# Which of the films that contain indium has the wanted ionisation energy?

Which of these 8 films that contain indium has an ionisation energy of 5.09 eV, within 0.03 eV? To answer that, the candidates were calculated one at a time with WC in GPAW 26.7.0. For the crystal structures, a relaxation with another method, PBEsol, was done first.

We already have the band gap of each candidate from previous calculations. They are:

| candidate | crystal structure | film | band gap (eV) |
|---|---|---|---|
| GaInAsP(010) | Pm | 18.3 Å | 0.9 |
| InTlS2(11-20) | R-3m | 7.7 Å | 0.9 |
| Ga2InP3(010) | Imm2 | 17.7 Å | 0.8 |
| AlIn3P4(11-20) | P3m1 | 10.2 Å | 1.5 |
| AlIn2Sb3(100) | I-4m2 | 9.1 Å | 0.7 |
| GaInN2(010) | – | 12 Å, In at the surface | 0.6 |
| GaIn2P3(010) | Imm2 | 12.1 Å | 1.1 |
| InSb(110) | zinc blende | 18.4 Å | 0.4 |

A helpful pattern from earlier work on films that contain indium is that those with a larger band gap mostly have a higher ionisation energy. We can use that to decide which candidate to try.

I started with AlIn2Sb3(100), which gives 4.53 eV. That is too low, so the next candidate should have a larger band gap: GaIn2P3(010), with a band gap of 1.1 eV. It gives 5.08 eV. This is close enough to the target of 5.09 eV, so the search ends here, after two runs.